Using vdW-DF-C09 in SIESTA, candidates from 10 crystals of space group Cm are calculated one after another until one has a band gap of 0.57 eV, within 0.08 eV. The mean atomic mass of each candidate is already known:

```
candidate,mean atomic mass (u)
HfWN,125
TiWN,82
Ta3NbN4O4,63
In2TeSe,109
AlIn3As2P2,73
ZrWN,96
Zn2CdO3,49
Hg5Se2S3,126
ScGa5N6,40
SiSn2Pb,118
```

The choice is guided by earlier results for crystals of space group Cm: where the mean atomic mass is higher, the band gap is mostly smaller.

First: ZrWN, with a band gap of 0.00 eV. The result falls short, so the search moves to a lower mean atomic mass: AlIn3As2P2 (73 u) yields 0.55 eV. The match to 0.57 eV identifies this crystal as the one sought. Two runs were made in all.